## Finding the strain along [001] under uniaxial stress at which GeSiC2 (P-4m2) reaches a target uniaxial stress

The goal is a uniaxial stress of -1.4 GPa for GeSiC2 (P-4m2), within 0.3 GPa, by adjusting the strain along [001] under uniaxial stress. The runs below were done with PBEsol in VASP 6.6.1. Runs can be set up at -1, -0.5, +0.5 and +1 %, but not at any setting other than these.

A first run at -1 % comes out at -2.8 GPa. The value so far is too low. Since more stretching needs more tensile stress, the next setting to try is -0.5 %, which gives -1.4 GPa. That is within tolerance of the target, so the search stops here.